The band gap of InAgSi2O6 (I-42m) depends on the pressure. Target: 0.26 eV, tolerance 0.01 eV. Each run is a WC calculation in FLEUR. All geometries come from a prior relaxation with PBE. The run grid is fixed at 0, 4, 8 and 12 GPa. Points between these settings cannot be run.

First run, at 0 GPa: 0.18 eV. Run one was made at an extreme setting and came out too low. That leaves settings on one side only. 4 GPa is next, with a result of 0.22 eV. The last two points, joined by a straight line, hit the target near 8.0 GPa. Next run: 8 GPa. Result: 0.26 eV. This falls within the tolerance, and the search is done.